Solution: the strain along [0001] under uniaxial stress needed for a given mean nearest-neighbour distance of YCuO2 (P6_3/mmc)

At which strain along [0001] under uniaxial stress does the mean nearest-neighbour distance of YCuO2 (P6_3/mmc) reach 1.9285 Å, within 0.0010 Å? Calculations with PBEsol in the unnamed code answer this. Runs are possible at -1.6, -0.8, 0, +0.8 and +1.6 % and at no other setting.

Starting at 0 %, we obtain 1.9168 Å.

It is known that stretching a crystal usually moves its atoms apart. Since the value so far is too low, this points the search toward +1.6 %, and that setting gives 1.9285 Å. This is within the tolerance of the target, so the search ends here.